Pressure and the density of CO2 (rutile)

The aim is to find the pressure at which the density of CO2 (rutile) reaches 2.05 g/cm³, within 0.03 g/cm³. Calculations with HSE06+D3 in VASP 6.6.1 are used to answer this. Runs can be carried out at 0, 2, 4 and 6 GPa, and at no other settings.

Starting at 6 GPa, the calculation returns 2.19 g/cm³. Given that pressure raises the density, and that the present value is too high, the setting 4 GPa follows. Its result is 2.06 g/cm³. Since the target of 2.05 g/cm³ is met within the tolerance, the search stops here.